**Finding a crystal with a set band gap among crystals of two elements**

Among 9 crystals of two elements, which reaches a band gap of 1.5 eV to within 0.2 eV? VASP 6.6.1 calculations with TM, one candidate at a time, will tell. All crystal structures had been relaxed with HSE06 before these calculations.

For all candidates, the mean atomic mass is known in advance:

```
candidate,structure,mean atomic mass (u)
ZnSe,zinc blende,72
Ga2O3,Pbcn,37
CaO2,C2/c,24
MgF2,rutile,21
HfO2,P2_1/c,70
Sn2Te5,C2/m,125
SiO2,C222_1,20
ZnS,zinc blende,49
Ta2O5,C2/c,63
```

Among crystals of two elements, a higher mean atomic mass has mostly gone with a smaller band gap in earlier results, and the search uses this.

1. Starting with HfO2, the band gap comes out at 4.1 eV.
2. Since that is too high, Sn2Te5, with a higher mean atomic mass of 125 u, is next. Result: 0.6 eV.
3. The result is below the target. We move to a lower mean atomic mass and take ZnSe (72 u), which gives 1.5 eV.

It meets the target 1.5 eV, and the search ends with this crystal.